Among 8 crystals that contain oxygen, we look for one whose band gap comes to 1.757 eV, allowing 0.100 eV either way. We calculate the band gap with PBEsol+D3(BJ)+U in VASP 6.6.1, one crystal at a time. The atomic positions and cell shapes come from an earlier relaxation with PBE.

The following table gives the mean atomic mass of each candidate. These values are known before the search begins.

\begin{tabular}{lrr}
\hline
candidate & structure & mean atomic mass (u) \\
\hline
LaCuO2 & R-3m & 58.6 \\
Mg3Sn2O5 & Immm & 39.0 \\
LaAuO2 & R-3m & 92.0 \\
AlCuSnO4 & Imma & 39.0 \\
GdGa3O6 & R3 & 46.2 \\
LaAgO2 & R-3m & 69.7 \\
Sr2InCu3O7 & Pmmm & 45.6 \\
Mg3Cu2O5 & Immm & 28.0 \\
\hline
\end{tabular}

Earlier results for crystals that contain oxygen show that those with a higher mean atomic mass mostly have a larger band gap as well. We can use this to guide our choice among the candidates. To begin, we calculate AlCuSnO4 and obtain a band gap of 0.000 eV. Since the value is too low, a crystal with a higher mean atomic mass is chosen next. This is LaCuO2, with 58.6 u, and it gives 3.131 eV. Joining the last two results with a straight line points to a mean atomic mass near 50.0 u. We choose GdGa3O6, whose mean atomic mass of 46.2 u is closest, and get 2.413 eV. The result is above the target. Moving to a lower mean atomic mass leads to Sr2InCu3O7, whose mean atomic mass is 45.6 u. The calculation gives 0.000 eV. The search has now run its course without finding the crystal it was looking for. Based on the results and the rule we followed, the mean atomic mass of that crystal should lie between 45.6 u and 46.2 u. The remaining candidates all lie outside this range. For reference, the closest result was that of GdGa3O6, at 2.413 eV.